Target: band gap of 1.8 eV ± 0.1 eV among 12 crystals that contain aluminium. Candidates are calculated one by one with HSE06 in VASP. Geometry relaxation was done separately, with PBEsol.

The mean atomic mass is already known for every candidate:

```
candidate,mean atomic mass (u)
AlGaIn4As5P (Cm),80.1
Al3GaTe4 (I-42m),82.6
ScAl2InO6 (P-3m1),31.0
ScAl2BiO6 (I-42m),40.4
Al5As2P3 (R3m),37.8
Al4SbAs2P (I-42m),51.3
ScAlIn2N4 (R3m),44.7
Al2GaP3 (Cc),36.1
ScAl2InN4 (P3m1),33.7
Al2AsP (F-43m),40.0
YScAl2N4 (P2/m),30.5
AlPO4 (P-42_1m),20.3
```

The choice of candidates follows a trend seen earlier for crystals that contain aluminium. Those with a higher mean atomic mass mostly have a smaller band gap.

1. Run 1, Al3GaTe4: 0.0 eV.
2. Below target. Next is Al4SbAs2P, with a lower mean atomic mass of 51.3 u: 1.8 eV.

This crystal is the one that was looked for, and the search ends.